Screening crystals of four elements for a target effective hole mass

The question is which of 12 crystals of four elements has an effective hole mass of 1.659 mₑ, to within 0.100 mₑ. The effective hole mass is calculated for one candidate at a time with mBJ in VASP 6.6.1. The geometries used here come from an earlier relaxation with r2SCAN.

The band gap of each candidate is known from earlier calculations:

```
candidate           band gap (eV)
SrAl2SnO6 (R32)             1.942
YSc3Al2N6 (Pmm2)            1.433
YScAlN3 (Imm2)              1.477
Cs2LiScCl6 (R-3m)           4.631
Mg3Zn3Al4N8 (C2)            2.992
BaSr2Ti3O9 (P-3m1)          2.757
YAl2BiO6 (P-3m1)            3.224
ZrSi5Ge2C4 (R3)             0.977
ScAl3B4N8 (Pm)              3.463
LuAl2InO6 (R3)              4.760
LuYSi2O7 (C2)               7.054
ZrSnPb2O6 (Cm)              3.492
```

For crystals of four elements, earlier data show a larger effective hole mass mostly accompanying a larger band gap. That trend informs which candidate comes next.

A first run on SrAl2SnO6 returns an effective hole mass of 2.300 mₑ.

Above target, hence a candidate with a smaller band gap: ZrSi5Ge2C4, with 0.977 eV, giving 0.452 mₑ.

On a straight line through the last two results, the target would lie at a band gap of roughly 1.607 eV. Among the remaining candidates YScAlN3 comes closest, with 1.477 eV. It gives 0.453 mₑ.

Left the search there after three runs. On present results and the search rule, the wanted band gap lies between 1.477 eV and 1.942 eV, but no candidate left untried comes within those bounds. The nearest miss was SrAl2SnO6 at 2.300 mₑ.